This search asks which biaxial strain in the (0001) plane gives Ga2AsN (P3m1) a strain normal to the plane of 1.30 %, to within 0.10 %. Each step is a PBEsol calculation in VASP. Each candidate setting must come from this list: -2.4, -1.2, +1.2 and +2.4 %.

Starting at +1.2 %, we get -0.61 %.

The value so far is too low. Since a crystal that is stretched in a plane usually gets thinner across it, the next run moves to -1.2 %, which gives 0.61 %.

A linear estimate places the target around -2.6 %. We take the nearest setting, -2.4 %, and obtain 1.33 %.

The run at -2.4 %, with 1.33 %, meets the target of 1.30 %. The search takes three runs.